Finding the thickness of a film with (110) faces that gives Mo (bcc) the mean nearest-neighbour distance I want

To find the thickness of a film with (110) faces at which Mo (bcc) has a mean nearest-neighbour distance of 2.6877 Å (within 0.0050 Å), I ran a series of spline MEAM calculations with LAMMPS 22 Jul 2025. The choice is restricted to 4.5, 8.9, 13.4 and 17.9 Å, since those are the only settings at which runs can be made.

At 17.9 Å, the first result is 2.7022 Å. The first run used the setting at the very end of the range, and its result was too high, so the search continued with the settings on the only side left, beginning with 13.4 Å. It gave 2.6886 Å. This is close enough to the target of 2.6877 Å, and the search ends after two runs.